## Screening crystals that contain zirconium for a target minimum direct gap

Among 9 crystals that contain zirconium, one with a minimum direct gap of 1.0 eV, within 0.1 eV, is sought. Calculations with rVV10 in the unnamed plane-wave code are run one candidate at a time.

The table below shows the mean nearest-neighbour distance for each candidate. The values come from earlier calculations.

| candidate | structure | mean nearest-neighbour distance (Å) |
|---|---|---|
| ZrHfS4 | P-3m1 | 2.579 |
| ZrSn3Se8 | P-3m1 | 2.766 |
| ZrSe2 | Pca2_1 | 2.680 |
| Sr2ZrHfO6 | Amm2 | 2.196 |
| Zr3Se2S4 | P-3m1 | 2.618 |
| ZrPtS4 | C2/m | 2.487 |
| Ba3ZrTi2O9 | Cmm2 | 2.131 |
| Zr2SeS3 | P3m1 | 2.610 |
| ZrSn3S8 | P-3m1 | 2.614 |

Among crystals that contain zirconium, a larger mean nearest-neighbour distance mostly goes with a smaller minimum direct gap. This follows from earlier results and guides the search.

We start with ZrHfS4, which gives 1.4 eV.

The result is above the target. The next choice is ZrSe2, with a larger mean nearest-neighbour distance of 2.680 Å. It gives 0.8 eV.

The last two results, on a straight line, put the target near 2.646 Å in mean nearest-neighbour distance. The nearest remaining candidate, Zr3Se2S4 (2.618 Å), gives 1.0 eV.

The result is close enough to the target of 1.0 eV. This crystal is the answer, found after three runs.